We have 11 sheets that contain indium, and we want to find one with an ionisation energy of 5.34 eV, within 0.04 eV. The ionisation energy is calculated with PBE in GPAW, one candidate at a time. The following table gives one value per candidate: its mean nearest-neighbour distance, as found in earlier calculations.

| candidate | mean nearest-neighbour distance (Å) |
|---|---|
| Ga2In6Se5S3 | 2.5433 |
| GaInSeS | 2.5305 |
| In8Se5S3 | 2.6039 |
| InCl | 2.8520 |
| InGeBiSe4 | 2.7399 |
| InSbSe3 | 2.7884 |
| InI | 3.2392 |
| In2S3 | 2.5983 |
| InBr | 3.0230 |
| In4Te2SeS | 2.7263 |
| GaInTe2 | 2.7172 |

When we choose among the candidates, a pattern from earlier results helps. In sheets that contain indium, those with a larger mean nearest-neighbour distance mostly have a lower ionisation energy.

Our first choice is InBr, and the calculation gives 5.04 eV. Since the value is too low, a crystal with a smaller mean nearest-neighbour distance is chosen next. This is InSbSe3, with 2.7884 Å, and it gives 5.33 eV. This matches the target of 5.34 eV, so this crystal is the one we were looking for. The search took two runs.